For Al2Cu (I4/mcm), the pressure is sought at which the mean nearest-neighbour distance equals 2.4441 Å to within 0.0020 Å. The runs use LDA in ABINIT 10.8.3. Calculations can be done at 0, 1.5, 3 and 6 GPa and at no other setting.

The search begins at 0 GPa, with a result of 2.4816 Å.

It is known that pressure usually brings the atoms closer together. With the current value too high, the search continues at 1.5 GPa, which yields 2.4714 Å.

By a linear estimate from the last two runs, the target lies at about 5.5 GPa. The next run is at 6 GPa, the nearest available setting, and gives 2.4441 Å.

This agrees with 2.4441 Å to within the tolerance, and the search is complete.

For reference, the runs are listed below in the sequence in which they were performed.

```
pressure (GPa)  mean nearest-neighbour distance (Å)
0                                            2.4816
1.5                                          2.4714
6                                            2.4441
```